# A crystal with the wanted minimum direct gap among crystals that contain zinc

Which of these 9 crystals that contain zinc has a minimum direct gap of 0.7 eV, within 0.1 eV? The minimum direct gap is calculated with r2SCAN in VASP, one candidate at a time.

Earlier calculations have already provided the formation energy for all candidates. They are:

```
candidate           formation energy (eV/atom)
ZnIn2Se4 (I-4)                          -0.753
Mg4ZnO5 (C2/m)                          -2.746
Mg3Zn2CdSe6 (P3m1)                      -1.123
SrCaZn4P4 (C2/m)                        -0.828
Zn2Sn2SbAsP2 (P1)                       -0.203
MgZnO2 (C2/m)                           -2.303
ZnSi2SnO6 (C2/c)                        -2.378
Zn2CdHg2Te5 (Imm2)                      -0.400
Zn5Te3Se2 (Cm)                          -0.661
```

Since earlier results for crystals that contain zinc show a higher formation energy mostly going with a smaller minimum direct gap, the search follows that pattern when choosing candidates.

1. We start with Mg3Zn2CdSe6, which gives 1.8 eV.
2. That is too high, so next comes a crystal with a higher formation energy: Zn2CdHg2Te5, at -0.400 eV/atom. It gives 0.5 eV.
3. From the last two results, a straight line suggests a formation energy of roughly -0.511 eV/atom. We try Zn5Te3Se2 (-0.661 eV/atom), the nearest remaining, and get 1.6 eV.

This search comes up empty. The results from three runs and the selection rule put the wanted formation energy between -0.661 eV/atom and -0.400 eV/atom, and no remaining candidate has a value in that span. For reference, the closest was Zn2CdHg2Te5 at 0.5 eV.